We sought the thickness of a film with (110) faces at which the density of states near the Fermi level of TiRu (CsCl type) reaches 0.727 states/eV per atom, within 0.006 states/eV per atom. The density of states near the Fermi level was calculated with PBEsol in VASP. Only 6.5, 8.6, 10.8 and 12.9 Å are available as settings for the runs.

Starting at 10.8 Å, we obtain 0.677 states/eV per atom. This is too low. To find the direction, we made a second run at 12.9 Å, which gives 0.621 states/eV per atom. The step was in the wrong direction. A run at 8.6 Å, on the other side, gives 0.726 states/eV per atom. The search stops here, since the result matches 0.727 states/eV per atom within the tolerance.